The task is to find the biaxial strain in the plane normal to [110] at which the band gap of Be2C (Fm-3m) reaches 0.80 eV, within 0.01 eV. PBEsol calculations in the unnamed code provide the answer. The available runs cover 0, +2.03, +2.77 and +4.26 % and no settings in between.

Starting at 0 %, the result is 1.08 eV. The search opens at the extreme end of the range, and the result there is too high. That leaves settings on one side only. We run +2.03 % next and obtain 0.93 eV.

From the last two runs, a linear estimate gives about +3.79 %. The closest setting is +4.26 %, and it gives 0.80 eV. That meets the target of 0.80 eV within the tolerance, and the search stops.